For PdPt7Si7Ge (Pm), the question is which biaxial strain in the (001) plane yields a volume per atom of 15.160 Å³ within 0.020 Å³. Calculations with PBEsol, carried out in the unnamed plane-wave code, provide the answer. No settings other than 0, +1, +2 and +3 % were considered in the runs.

The first run, at +2 %, gives 15.315 Å³.

The current value is too high, and the physics offers a clear guide here: stretching a crystal usually gives it more volume. Following this, the search turns to 0 %, where the value is 15.015 Å³.

A straight line through the last two runs reaches the target at about +1.0 %. The nearest available setting is +1 %, which gives 15.165 Å³.

With 15.165 Å³ at +1 %, the target is met, and the search is complete after three runs.

Taken together, the runs described above are shown in the table that follows, in the order they were completed.

```
strain (%)  volume per atom (Å³)
2                         15.315
0                         15.015
1                         15.165
```